### The maximum zone-centre phonon frequency without LO shift across crystals of space group R3m and the choice of a candidate

The aim of this numerical experiment is to find, among 13 crystals of space group R3m, one whose maximum zone-centre phonon frequency without LO shift is 201.5 cm⁻¹ within 20.0 cm⁻¹. The maximum zone-centre phonon frequency without LO shift is calculated with LDA in CP2K, one candidate at a time.

Values of the mean nearest-neighbour distance from earlier calculations are available for all candidates and are listed below.

```json
[
  {"candidate": "GeSnSeS", "mean nearest-neighbour distance (Å)": 2.6917},
  {"candidate": "AlIn3Sb3P", "mean nearest-neighbour distance (Å)": 2.5685},
  {"candidate": "AlGa2InSb4", "mean nearest-neighbour distance (Å)": 2.6463},
  {"candidate": "ScInN2", "mean nearest-neighbour distance (Å)": 2.0870},
  {"candidate": "AlInBiAs", "mean nearest-neighbour distance (Å)": 2.5520},
  {"candidate": "Al4SbAs3", "mean nearest-neighbour distance (Å)": 2.4597},
  {"candidate": "Zn2TeSe", "mean nearest-neighbour distance (Å)": 2.4691},
  {"candidate": "AlInSbN", "mean nearest-neighbour distance (Å)": 2.1347},
  {"candidate": "Cd4HgTe5", "mean nearest-neighbour distance (Å)": 2.7944},
  {"candidate": "AlInP2", "mean nearest-neighbour distance (Å)": 2.3898},
  {"candidate": "SnPbTeSe", "mean nearest-neighbour distance (Å)": 3.0095},
  {"candidate": "GeBi2Se4", "mean nearest-neighbour distance (Å)": 2.7987},
  {"candidate": "GePbAs2", "mean nearest-neighbour distance (Å)": 2.4847}
]
```

The choice of candidate follows a trend seen in earlier results for crystals of space group R3m: where the mean nearest-neighbour distance is larger, the maximum zone-centre phonon frequency without LO shift is mostly lower. As the first candidate we take Cd4HgTe5. Its maximum zone-centre phonon frequency without LO shift comes out at 166.5 cm⁻¹. To raise the value toward the target, a crystal with a smaller mean nearest-neighbour distance is chosen next: GeSnSeS, at 2.6917 Å, which gives 213.3 cm⁻¹. That agrees with the target of 201.5 cm⁻¹ closely enough, so this is the crystal in question, and the search stops.